This search goes through 8 crystals of space group R3m to find one with a minimum direct gap of 2.16 eV within 0.20 eV. The calculations use TASK in VASP, one crystal at a time. Before these calculations, all structures were relaxed with HSE06+D3.

To guide the choice, the table below gives the known mean atomic mass of every candidate.

```
candidate  mean atomic mass (u)
Sb2TeSe2                    106
CSO                          20
MoSe2                        85
CuCN                         30
SeCO                         36
InSe                         97
AuCN                         74
AgCN                         45
```

Among crystals of space group R3m, a higher mean atomic mass has mostly gone together with a smaller minimum direct gap in earlier results. The search uses this as a guide. The search begins with AuCN. Its calculated minimum direct gap is 4.70 eV. That is above the target, so we choose Sb2TeSe2, whose mean atomic mass of 106 u is higher. It gives 0.77 eV. Following a straight line through the last two results, the target should lie near a mean atomic mass of 95 u. The closest remaining candidate, InSe at 97 u, gives 1.61 eV. From a linear estimate through the last two results, the target lies near a mean atomic mass of 91 u. The closest remaining candidate is MoSe2, at 85 u, which gives 1.75 eV. According to the search rule and the results of the four runs made so far, the wanted mean atomic mass lies between 74 u and 85 u. None of the crystals not yet tried lies in that range. The search therefore ends without a match, the closest result being that of MoSe2 at 1.75 eV.